# Finding the pressure at which Se2C (Pa-3) has the desired refractive index at 589 nm with excitons

The task is to find the pressure that gives Se2C (Pa-3) a refractive index at 589 nm with excitons of 2.38 within 0.02. Each run is a G0W0+BSE calculation in VASP. The crystal structures were relaxed with r2SCAN+rVV10 beforehand, and these calculations use those geometries. The set of possible settings is fixed: 0, 0.5, 1, 1.5 and 2 GPa.

I started at 0 GPa, which gives 2.07.

The opening run was at the limit of the settings and gave too low a value. All other settings are therefore on the same side, and 1 GPa came next. It returned 2.24.

Linearly, the last two runs point to about 1.82 GPa. The nearest setting is 2 GPa, and the calculation there gives 2.37.

With 2.37 at 2 GPa, the target of 2.38 is met. The search took three runs.